Among 16 crystals of space group R3m, we look for a volume per atom of 27.435 Å³, within 0.500 Å³. Calculations with rVV10 in the unnamed code test the candidates one after another.

We already have the mean atomic mass for all candidates:

```
candidate    mean atomic mass (u)
ScSbTe2Se                  100.18
ScGeSbS4                    52.51
ReTeS                      115.29
MgTiSnTe4                  100.18
Sn2C3                       54.69
MoSeS                       68.99
TiZnSnTe4                  106.05
SnSb2Te2Se2                110.77
InSe                        96.90
AuBiPCl                    118.09
Sc2GeTe4                    96.13
Sc2TeS2                     56.33
InS                         73.44
GeSb2Te3Se                 111.13
InTe                       121.21
GeSb2Se4                    90.29
```

We can use a trend here. Earlier results for crystals of space group R3m show that the volume per atom is mostly larger where the mean atomic mass is higher. This points to the next candidate.

First up: GeSb2Te3Se, with a volume per atom of 31.298 Å³. That is too high. So a crystal with a lower mean atomic mass comes next: Sc2GeTe4, whose mean atomic mass is 96.13 u. It gives 30.248 Å³. By a straight line through the last two points, the target needs a mean atomic mass near 55.94 u. Sc2TeS2 is closest, at 56.33 u, and gives 23.970 Å³. Next comes a linear estimate: a mean atomic mass of about 78.30 u. That points to InS, whose mean atomic mass is 73.44 u. It gives 27.236 Å³. It meets the tolerance. This crystal is the answer, found after four runs.